## Locating the share of As replaced by P that yields a desired mean nearest-neighbour distance for Ga2SbAs (P3m1)

Using SIESTA with PBE, we search for the share of As replaced by P that brings the mean nearest-neighbour distance of Ga2SbAs (P3m1) to 2.4878 Å within 0.0040 Å. Only the settings 0, 33.3, 66.7 and 100 % are admissible for the calculations.

At 0 %, the initial calculation yields 2.5663 Å. The opening run at the edge of the range produced a value that is too high. With one side excluded, the search continues at 66.7 %, which yields 2.5033 Å. The step was too small, though correctly directed. The next run, at 100 %, gives 2.4863 Å. This lies within the tolerance, and the search ends after three runs.